One candidate at a time, the band gap of 13 crystals that contain selenium is calculated with PBE in Quantum ESPRESSO until one comes to 1.5 eV within 0.1 eV.

For each candidate, the formation energy from earlier calculations is as follows.

| candidate | structure | formation energy (eV/atom) |
|---|---|---|
| MgZnCd2Se2S2 | Fmm2 | −0.82 |
| GeSnSe2 | Cmc2_1 | −0.32 |
| Mg4Te2SeS | Pm | −1.06 |
| Be4TeSe7 | F-43m | −0.29 |
| Hg8Te3Se2S3 | P4mm | 0.14 |
| NaBiP2Se6 | P2_1 | −0.36 |
| AgSe3N | R3c | 0.43 |
| InCuSe2 | Amm2 | −0.38 |
| In2Cu2Se3S | C2 | −0.45 |
| Ag3BiSe3 | R3c | −0.16 |
| Ge3PbSe3S | R3m | −0.28 |
| RbKLa2Se4 | C2/m | −1.81 |
| MgCdSeS | Pmm2 | −0.98 |

In crystals that contain selenium, as earlier results show, a smaller band gap mostly accompanies a higher formation energy. The search uses this as a guide. Starting with GeSnSe2, the calculated band gap is 0.3 eV. Too low, so the search moves to a lower formation energy and takes Mg4Te2SeS, with −1.06 eV/atom. The result is 1.5 eV. This crystal is the one sought, and the search ends.